We seek, among 9 films with (11-20) faces, one whose surface energy is 2.070 J/m² within 0.070 J/m², calculating the surface energy of one candidate at a time with PBEsol in GPAW.

The table lists the mean nearest-neighbour distance of each candidate as obtained in earlier calculations.

| candidate | crystal structure | film | mean nearest-neighbour distance (Å) |
|---|---|---|---|
| GaAs(11-20) | wurtzite | 4.0 Å | 2.4078 |
| BeGeAs2(11-20) | P3m1 | 9.5 Å | 2.2690 |
| In2SbP(11-20) | R3m | 6.6 Å | 2.6045 |
| Ti2CO(11-20) | R-3m | 4.5 Å | 2.0709 |
| SrZn2P2(11-20) | P-3m1 | 8.1 Å | 2.4929 |
| CdTe(11-20) | wurtzite | 4.6 Å | 2.7279 |
| CdPbTeSe(11-20) | P3m1 | 4.6 Å | 2.6850 |
| Cd2TeSe(11-20) | R3m | 11.1 Å | 2.6410 |
| AlInAs2(11-20) | P3m1 | 8.3 Å | 2.4870 |

Trend for films with (11-20) faces from earlier results: larger mean nearest-neighbour distance, mostly lower surface energy. The candidates are chosen accordingly.

Run 1, In2SbP(11-20): 0.518 J/m².

Below the target, so the choice moves to a smaller mean nearest-neighbour distance. Ti2CO(11-20) (2.0709 Å) gives 2.954 J/m².

A straight line through the last two results puts the target at a mean nearest-neighbour distance of about 2.2645 Å. Nearest among those left: BeGeAs2(11-20) (2.2690 Å), which gives 0.747 J/m².

After three runs, the search ends without a match. The results and the search rule place the required mean nearest-neighbour distance between 2.0709 Å and 2.2690 Å, and none of the untried candidates falls in that range. The nearest value obtained is Ti2CO(11-20)'s, 2.954 J/m².